The question here is at which pressure the change in volume per atom of TaCo6Mo (P4/mmm) reaches −3.204 %, within 0.100 %. We answer it with PBEsol calculations in VASP 6.6.1. Runs can be done at 2.5, 5, 7.5 and 10 GPa, but not at any setting in between or beyond.

The first run, at 7.5 GPa, gives −2.475 %.

That is too high, and one run does not show which way to go, so a second run is made at 10 GPa. It gives −3.229 %.

That falls close enough to −3.204 %, and the search is done.